We search 10 films with (001) faces for an ionisation energy of 4.21 eV. The tolerance is 0.10 eV. Candidates are calculated one at a time with r2SCAN in VASP. Previous calculations already give one property for each candidate. That property is the band gap. The table shows it.

| candidate | crystal structure | film | band gap (eV) |
|---|---|---|---|
| BaCeO3(001) | Pnma | 12.4 Å | 2.296 |
| SnSe(001) | rock salt | 9.0 Å | 0.434 |
| OsS2(001) | Pa-3 | 11.2 Å | 0.692 |
| CsI3(001) | Pnma | 5.2 Å | 2.346 |
| SrH2(001) | Pnma | 18.0 Å | 3.554 |
| In2O3(001) | C2/m | 6.6 Å | 1.429 |
| NaBF4(001) | Cmcm | 6.9 Å | 8.846 |
| RbI(001) | – | 8 Å, Rb at the surface | 4.511 |
| YSc2N3(001) | Cmcm | 4.7 Å | 1.060 |
| SrS(001) | rock salt | 9.0 Å | 3.011 |

Among films with (001) faces, a larger band gap mostly goes with a higher ionisation energy. Earlier results show this. It guides which candidate to try next.

Starting with SrS(001), we obtain 4.72 eV. The result is too high. BaCeO3(001) has a smaller band gap, namely 2.296 eV. It comes out at 5.32 eV. This goes against the rule of thumb: BaCeO3(001) lies further from the target. The band gap alone does not decide the outcome. We go on. We are above the target. We pick a crystal with a smaller band gap. That is OsS2(001), with 0.692 eV, and it gives 5.07 eV. Too high. The next choice is SnSe(001), whose band gap is smaller, at 0.434 eV. Its result is 4.17 eV. This is the crystal we were looking for. Its result matches the target, 4.21 eV.